### Which of the crystals that contain zinc has the wanted effective hole mass

Which of 12 crystals that contain zinc has an effective hole mass of 0.255 mₑ, within 0.020 mₑ? The effective hole mass is calculated with PBE+D3(BJ) in VASP 6.6.1, one candidate at a time. For each candidate the minimum direct gap is already known from earlier calculations:

| candidate | structure | minimum direct gap (eV) |
|---|---|---|
| Zn2CdSnO4 | Imm2 | 1.08 |
| Zn2AsI | R3m | 0.36 |
| ZnB2I8 | P-3m1 | 0.46 |
| ZnIn2S4 | R3m | 0.30 |
| Zn4S3O | Cm | 0.79 |
| Zn2PI | P3m1 | 0.81 |
| ZnSn5O6 | Cm | 1.26 |
| Zn2AsBr | P2 | 0.49 |
| MgZn2PbTe4 | P-4m2 | 1.39 |
| Zn2SO4 | P2/c | 3.13 |
| ZnSnO2 | Cm | 1.19 |
| ZnAl2P2I2 | Fmm2 | 1.38 |

Earlier results for crystals that contain zinc show that those with a larger minimum direct gap mostly have a larger effective hole mass. This guides the choice.

First, ZnSn5O6 is calculated. The result is 0.740 mₑ. This is too high, so the next candidate should have a smaller minimum direct gap: Zn2AsI, with 0.36 eV. It gives 0.129 mₑ. From a straight line through the two latest results, we expect the target near a minimum direct gap of 0.55 eV. The nearest remaining candidate is Zn2AsBr, with 0.49 eV, which gives 0.271 mₑ. Its value matches the target of 0.255 mₑ within the tolerance, and the search stops after three runs.